The search covers 11 crystals that contain gold. The goal is a Debye temperature of 319.3 K, within 6.0 K. Each candidate is calculated in turn with PBEsol in Quantum ESPRESSO 7.5.

The candidates and their known mean atomic mass are as follows:

| candidate | structure | mean atomic mass (u) |
|---|---|---|
| ZrGaAu | half-Heusler | 119.3 |
| ZrAlAu | half-Heusler | 105.1 |
| HfGaAu | half-Heusler | 148.4 |
| Mg2AuAs | Heusler | 80.1 |
| Cu6AuPt | Fm-3m | 96.7 |
| NaAuSe | P6_3/mmc | 99.6 |
| TiGaAu | half-Heusler | 104.9 |
| BaAuSb | P6_3/mmc | 152.0 |
| Au3Pd | Cu3Au type | 174.3 |
| SrAuO2 | P4/mmm | 79.1 |
| AuPt3 | Cu3Au type | 195.6 |

Among crystals that contain gold, those with a higher mean atomic mass mostly have a lower Debye temperature. Earlier results show this. The search uses it.

The search starts with Cu6AuPt. The result is 339.1 K.

The result is above the target, so a crystal with a higher mean atomic mass comes next. This is ZrAlAu, with 105.1 u. Its result is 316.0 K.

This crystal is the one sought. No further candidates need checking.